# GePb2S3 (P-3m1): setting the volume per atom through the choice of biaxial strain in the (0001) plane

To find the biaxial strain in the (0001) plane at which GePb2S3 (P-3m1) has a volume per atom of 23.10 Å³ (within 0.06 Å³), I ran a series of PBEsol calculations in VASP 6.6.1. No settings other than -2.4, -1.2, 0, +1.2 and +2.4 % can be used for the runs.

At 0 %, the calculation gives 23.35 Å³. Because stretching a crystal usually gives it more volume, and the current value is too high, the appropriate next step is -1.2 %. The run there gives 23.06 Å³. This agrees with 23.10 Å³ within the tolerance, so no further runs are needed.